We want a crystal with a minimum direct gap of 4.4 eV, within 0.2 eV, from a list of 13 crystals of space group C2. Method: HSE06, program: VASP 6.6.1, one candidate per run. Before these calculations, all structures had been relaxed with PBEsol.

We already have the mean atomic mass for all candidates, listed here:

```
candidate   mean atomic mass (u)
HfTiO4                        48
BiSbTe2Se                    133
HfSn3Se2S6                    74
Si2SnO6                       30
Ga2Cu2Te3S                    85
HfSiO4                        45
SnSiO4                        35
Si5Ge6Pb                      65
HfSi3O8                       33
LuYSi2O7                      39
SiSnSe4                       77
KCuH2O2                       23
BiSbSe3                      114
```

Earlier work on crystals of space group C2 suggests a rule of thumb: where the mean atomic mass is higher, the minimum direct gap is mostly smaller. We follow it here.

First candidate: HfSiO4, with a minimum direct gap of 6.3 eV. Too high, so we chose HfSn3Se2S6, with a higher mean atomic mass of 74 u. It gives 1.0 eV. Linear estimate: a mean atomic mass of about 55 u. The nearest remaining candidate is HfTiO4 at 48 u, which gives 4.4 eV. So this crystal is the one the search was after. Done after three runs.